For CdPbTeSe (R3m), we vary the biaxial strain in the (10-10) plane until the density matches 7.55 g/cm³ to within 0.02 g/cm³, calculated with PBE in VASP 6.6.1. The accessible settings are restricted to -2.4, -1.2, 0, +1.2 and +2.4 %.

The first run, at 0 %, gives 7.47 g/cm³. −2.4 % is chosen next because the value is too low and stretching a crystal usually lowers its density. This run gives 7.61 g/cm³. From a straight line through the last two runs, the target lies near −1.4 %. Running at the nearest setting, −1.2 %, yields 7.55 g/cm³. This lies within the tolerance, and the search ends after three runs.